Suppose we want the minimum direct gap of SiGe2SnO8 (P-1) to be 1.17 eV, within 0.01 eV. At which biaxial strain in the (001) plane does this happen? We find out through calculations with PBEsol, run in CP2K 2026.2. Only -0.5, 0, +0.5 and +1 % are available as settings for the runs, and any answer must be chosen from among them.

Our first calculation, at −0.5 %, yields 1.30 eV. Since the first run sat at the edge of the available settings and its value was too high, all remaining candidates lie on one side. Of these, 0 % comes next, and it gives 1.24 eV. From a linear estimate based on the latest two runs, the target should be reached at about +0.58 %. We choose +0.5 % as the nearest setting and obtain 1.17 eV. The result lies within the tolerance, which means the search is finished. Reaching 1.17 eV took three runs.